Using LDA in FLEUR, I looked for the pressure at which the Fermi velocity of P (Pm-3m) equals 15.7 ×10⁵ m/s to within 0.1 ×10⁵ m/s. The geometries were relaxed beforehand, using r2SCAN+D3(BJ). Only the following settings could be computed: 0, 2.5, 5 and 10 GPa.

I started at 2.5 GPa and got 15.9 ×10⁵ m/s. The value is above the target. With only one point I cannot yet tell the direction, so my second run is at 5 GPa, giving 16.1 ×10⁵ m/s.

Drawing a straight line through the last two results, I expect the target near 0.0 GPa. I ran the closest available setting, 0 GPa, and got 15.7 ×10⁵ m/s. This is within the tolerance, so the search is over.